For Al5GaP6 (P31m), the biaxial strain in the (0001) plane is sought at which the mean nearest-neighbour distance equals 2.337 Å within 0.002 Å. The search uses r2SCAN+D3(BJ)-ATM as implemented in the unnamed plane-wave code. Runs may be carried out at -1.6, -0.8, 0, +0.8 and +1.6 %, and at no other settings.

Run one is made at 0 % and gives 2.360 Å. It is known that stretching a crystal usually moves its atoms apart. With the present value too high, the search therefore moves to -1.6 %, which returns 2.337 Å. That lies within tolerance of the target of 2.337 Å, and the search stops after two runs.